A target maximum zone-centre phonon frequency without LO shift among crystals of space group R3m

The aim is to find, among 15 crystals of space group R3m, one with a maximum zone-centre phonon frequency without LO shift of 201 cm⁻¹, within 20 cm⁻¹. Candidates are calculated one after another with SevenNet-l3i5 in SevenNet 0.13.0. The candidates and their known mean atomic masses are as follows.

```json
[
  {"candidate": "Ga4SbAs2P", "mean atomic mass (u)": 73},
  {"candidate": "In2AsP", "mean atomic mass (u)": 84},
  {"candidate": "In2SbP", "mean atomic mass (u)": 96},
  {"candidate": "HfTiPb2O6", "mean atomic mass (u)": 74},
  {"candidate": "Al2O3", "mean atomic mass (u)": 20},
  {"candidate": "Ga6InSb5P2", "mean atomic mass (u)": 86},
  {"candidate": "YBiTeSe", "mean atomic mass (u)": 126},
  {"candidate": "Co3Ag3Sn2", "mean atomic mass (u)": 92},
  {"candidate": "MgRuN2", "mean atomic mass (u)": 38},
  {"candidate": "ScAl2Ga2N5", "mean atomic mass (u)": 31},
  {"candidate": "GaIn3Sb2As2", "mean atomic mass (u)": 101},
  {"candidate": "Sn4TeS7", "mean atomic mass (u)": 69},
  {"candidate": "TiSi4C5", "mean atomic mass (u)": 22},
  {"candidate": "Zr2VMo2N5", "mean atomic mass (u)": 50},
  {"candidate": "MgHgSe2", "mean atomic mass (u)": 96}
]
```

In crystals of space group R3m, as earlier results show, the maximum zone-centre phonon frequency without LO shift mostly falls as the mean atomic mass rises: a higher mean atomic mass goes with a lower maximum zone-centre phonon frequency without LO shift. This guides the search. The first candidate is MgRuN2. Its maximum zone-centre phonon frequency without LO shift comes out as 587 cm⁻¹. The result is above the target. A crystal with a higher mean atomic mass is next, Ga6InSb5P2 at 86 u, and it gives 331 cm⁻¹. A straight line through the last two results reaches the target at a mean atomic mass near 110 u. Next is GaIn3Sb2As2, closest at 101 u, which gives 214 cm⁻¹. The result meets the target value 201 cm⁻¹. This crystal is the one sought, found after three runs.